# Screening crystals of four elements by density

The task is to find, among 10 crystals of four elements, a crystal whose density is 11.53 g/cm³ within 0.30 g/cm³. The calculations use WC in SIESTA. They are done one candidate at a time. The candidates and their known mean atomic mass:

```
candidate   structure  mean atomic mass (u)
Sr2HfTiO6        Amm2                    50
MgScNO         P4/mmm                    25
K2MgZnF6        Fm-3m                    28
Hf3Nb2MoN6      P-3m1                    75
TaWCN              Cm                    98
Rb2KFeF6        Fm-3m                    38
Sr2TiVO6       P4/mmm                    37
KBa2Nb3O9       P-3m1                    49
GeBiSbSe4       I-4m2                   103
Zn2SiSnAs4        I-4                    72
```

Earlier results for crystals of four elements show a trend. Those with a higher mean atomic mass mostly have a higher density. We use this to guide the choice.

We calculate K2MgZnF6 first. Its density is 3.56 g/cm³. The last result is too low. So the next candidate has a higher mean atomic mass: TaWCN, at 98 u. It gives 15.31 g/cm³. Drawing a straight line through the last two results gives about 75 u for the mean atomic mass. Of those left, Hf3Nb2MoN6 (75 u) is nearest: 11.40 g/cm³. The target was 11.53 g/cm³. This crystal meets it, so the search stops here.